The aim is to find the biaxial strain in the (110) plane that brings the minimum direct gap of ZnGeAs2 (I-42d) to 0.272 eV, to within 0.005 eV. Calculations use PBEsol in GPAW. Only the settings -1.5, -1, -0.5 and 0 % are available for runs.

A first run at 0 % returns 0.167 eV. Since the opening run used a limiting setting and its value was too low, only one side is left to try. Running -0.5 % next gives 0.199 eV. Drawing a straight line through the last two points puts the target near -1.64 %. We run the closest available setting, -1.5 %, and get 0.273 eV. After three runs, -1.5 % gives 0.273 eV, which meets the target of 0.272 eV.